Using r2SCAN+D3(BJ)-ATM in the unnamed plane-wave code, we look for the share of Cl replaced by I that brings the formation energy of Cs4GeSnCl12 (R-3m) to −1.7455 eV/atom, within 0.0200 eV/atom. You may choose only among 0, 8.3, 58.3, 91.7 and 100 %, since no other settings can be run.

At 0 %, the first run gives a value of −1.7921 eV/atom. The first run was made at an extreme setting, and the result was below the target. This leaves settings on one side only. We therefore try 8.3 % next and obtain −1.7365 eV/atom. With this result close enough to −1.7455 eV/atom, the search ends after two runs. For exactly −1.7455 eV/atom, interpolation between the runs gives a setting of about 6.96 %.